At which share of Ge replaced by Sn does the mean nearest-neighbour distance of SiGe (zinc blende) come to 2.50 Å, within a tolerance of 0.01 Å? To answer this, a series of PET-OMAD-S calculations was run in UPET 0.3.1. Calculations are available only at 0, 25, 50, 75 and 100 %, so the answer can be given only in terms of these settings.

The first run, at 0 %, gives 2.40 Å. With the first run at one end of the range producing a value that was too low, only settings lying on one side were left to examine. Of these, 25 % came next, and the result was 2.43 Å. Drawing a straight line through the two most recent runs places the target at roughly 83 %, so the next run is made at the nearest available setting, 75 %, and gives 2.50 Å. No further calculation is required, as this result already lies within the tolerance.